The aim is to find the share of Te replaced by S at which the volume per atom of WMoTe3Se (P3m1) reaches 19.60 Å³ within 0.30 Å³. Each run uses r2SCAN+rVV10 in VASP. Only the settings 0, 33.3, 66.7 and 100 % are available for calculation.

The first run, at 0 %, gives 24.45 Å³. At the starting setting, which lies at one end of the range, the value came out too high. All remaining candidates lie on one side of this setting. Of these, 33.3 % was run next. Its result is 22.26 Å³. A linear estimate from the last two runs places the target near 74 %. The run at 66.7 %, the nearest available setting, gives 20.38 Å³. The last step moved toward the target without reaching it. Going further, the run at 100 % gives 18.73 Å³. The results for 66.7 % and 100 % lie on either side of the target of 19.60 Å³. These two settings are neighbours in the available set. Both results miss the tolerance. The nearer one belongs to 66.7 % and equals 20.38 Å³. The target would be reached at about 82 % on a straight line between them.